This search covers 12 crystals of space group C2/m, and the aim is a volume per atom of 11.5 Å³ within 0.7 Å³. Candidates are calculated one by one with MACE-MPA-0 in MACE. Each candidate's mean atomic mass, known beforehand, appears in the table below.

\begin{tabular}{lr}
\hline
candidate & mean atomic mass (u) \\
\hline
Pt3Sn4 & 151.4 \\
Pb4Te3S & 155.5 \\
HfNbN2 & 74.9 \\
VWSi4 & 57.9 \\
KHf2RuO6 & 59.3 \\
PdPt4 & 177.3 \\
Li4AlIn2As & 44.9 \\
CuSnO3 & 46.1 \\
Ni5Si3Ge2 & 52.3 \\
Pb5Se3S2 & 133.7 \\
Sc5AlN6 & 28.0 \\
Fe3Pd & 68.5 \\
\hline
\end{tabular}

Among crystals of space group C2/m, a higher mean atomic mass has mostly gone with a larger volume per atom in earlier results. The choice of candidates follows this trend.

The first candidate is Ni5Si3Ge2, with a volume per atom of 13.0 Å³. Since the result is above the target, the next candidate has a lower mean atomic mass. The choice is Li4AlIn2As (44.9 u), which gives 18.0 Å³. Against the rule of thumb, Li4AlIn2As takes the result further from the target. The mean atomic mass alone does not decide, and the search goes on. With the result too high, Sc5AlN6 is chosen for its lower mean atomic mass of 28.0 u. It yields 11.0 Å³. Here the search stops, since this crystal meets the target within the tolerance.